**Screening of crystals that contain calcium by formation energy**

Task: among 10 crystals that contain calcium, find one with a formation energy of −0.440 eV/atom ± 0.100 eV/atom. Candidates are calculated one by one with PBE in CP2K. From earlier calculations, the volume per atom is available for every candidate. These values are tabulated below.

\begin{tabular}{lr}
\hline
candidate & volume per atom (Å³) \\
\hline
CaSnSeO2 (Amm2) & 18.57 \\
BaCaF4 (P4/mmm) & 17.47 \\
Ca2AuPd3Si4 (C222) & 18.10 \\
CaZn2SbP (P3m1) & 22.88 \\
CaHgPbSe3 (P-6) & 36.58 \\
Ca2WMoO8 (I-4) & 13.54 \\
Ba2CaReS6 (I4/m) & 25.31 \\
CaZrSeO2 (Amm2) & 18.76 \\
CaTaNb2O6 (Amm2) & 12.82 \\
CaHf2PbO6 (Amm2) & 13.77 \\
\hline
\end{tabular}

In earlier results for crystals that contain calcium, the formation energy is mostly higher where the volume per atom is larger. This was taken as a guide for the search among crystals that contain calcium.

1. BaCaF4 is calculated first: −3.841 eV/atom.
2. This is too low, so a crystal with a larger volume per atom is taken next: CaHgPbSe3, with 36.58 Å³. It gives −0.503 eV/atom.

This crystal is the one sought, and the search ends here.